This search looks for the share of Se replaced by S that brings the formation energy of MoSnSe4 (P2_1/m) to -0.352 eV/atom, with a tolerance of 0.004 eV/atom, using PBE+D3(BJ) calculations run in GPAW 26.7.0. The calculations are restricted to the following settings: 0, 12.5, 50, 75 and 100 %.

Starting at 100 %, we obtain -0.593 eV/atom. The starting setting was at one end of the range, and the value it produced is too low. This leaves only settings on one side to try. We therefore continue with 75 %, which yields -0.538 eV/atom. Since the result is closer but still short of the target, we continue to 50 %, which yields -0.471 eV/atom. Based on a linear estimate through the last two runs, the target should lie at about 6 %. At 0 %, the nearest available setting, the result is -0.355 eV/atom. This is within the tolerance, and the search ends with four runs in total.